Looking for a crystal with a chosen band gap among crystals that contain sodium

My aim was to find a crystal among 11 crystals that contain sodium with a band gap of 3.3 eV, allowing a deviation of 0.2 eV. Each candidate was calculated separately with LDA in CP2K. The atomic positions and cell shapes come from a relaxation that I had done before with PBE.

For every candidate the mean atomic mass was known beforehand, as shown in the table.

| candidate | structure | mean atomic mass (u) |
|---|---|---|
| NaGaSi2O6 | C2/c | 24.5 |
| Na4ZrCO6 | C2 | 24.3 |
| Na5AgF6 | P2/m | 28.1 |
| Na3AsSe4 | P-42_1c | 57.5 |
| Na2InCuP2 | P-4m2 | 47.7 |
| NaMo3S3 | P6_3/m | 58.1 |
| K2NaCl3 | I4/mmm | 34.6 |
| Na3Sb | P6_3/mmc | 47.7 |
| K2NaAlAs2 | Ibam | 46.3 |
| RbNa3F4 | Cmmm | 28.8 |
| NaYZr2O6 | Amm2 | 39.0 |

Among crystals that contain sodium, a higher mean atomic mass mostly goes with a smaller band gap, according to earlier results. This helped me decide which candidate to try.

I started with NaGaSi2O6, which gave 4.0 eV. To bring the result down, I went to RbNa3F4, which has a higher mean atomic mass (28.8 u). Its result was 5.1 eV. For RbNa3F4, the value went in the wrong direction, which shows that the mean atomic mass alone does not decide the result. I kept on with the search. Since the result was above the target, I moved to a higher mean atomic mass and tried NaYZr2O6 (39.0 u), which gave 3.2 eV. This crystal matches the target of 3.3 eV within the tolerance, which ended my search.